Calculations with r2SCAN in the unnamed code are used to find which of 12 crystals that contain aluminium has a minimum direct gap of 0.27 eV, within 0.06 eV. They are made for one candidate at a time. We begin from the mean nearest-neighbour distance of the candidates, available from earlier calculations and listed below.

<table>
<tr><th>candidate</th><th>mean nearest-neighbour distance (Å)</th></tr>
<tr><td>AlInP2 (R3m)</td><td>2.43</td></tr>
<tr><td>AlGa6InN8 (Pm)</td><td>1.94</td></tr>
<tr><td>Y2ScAlN4 (R3m)</td><td>2.28</td></tr>
<tr><td>Al2In4As5P (P3m1)</td><td>2.52</td></tr>
<tr><td>ScAl3O6 (R-3)</td><td>1.88</td></tr>
<tr><td>Al2Ga2InAs5 (Imm2)</td><td>2.48</td></tr>
<tr><td>AlGa2In3Sb6 (Cm)</td><td>2.71</td></tr>
<tr><td>Al2InN3 (P3m1)</td><td>1.92</td></tr>
<tr><td>ScAlIn2N4 (Cm)</td><td>2.00</td></tr>
<tr><td>Al6Sb5P (Pmm2)</td><td>2.57</td></tr>
<tr><td>Al7GaAs8 (P-4m2)</td><td>2.46</td></tr>
<tr><td>KAl4IO6 (P6/mmm)</td><td>2.00</td></tr>
</table>

In earlier results for crystals that contain aluminium, the crystals whose mean nearest-neighbour distance is larger mostly have a minimum direct gap that is smaller. This trend guides the choice.

We begin with KAl4IO6 and obtain 2.43 eV. Since the value is too high, the next candidate is Al7GaAs8, with a larger mean nearest-neighbour distance of 2.46 Å. Its result is 1.80 eV. To bring the value down, we move to a larger mean nearest-neighbour distance and take AlGa2In3Sb6, at 2.71 Å. The calculation gives 0.31 eV. Since the result is within the tolerance, the search has found its crystal.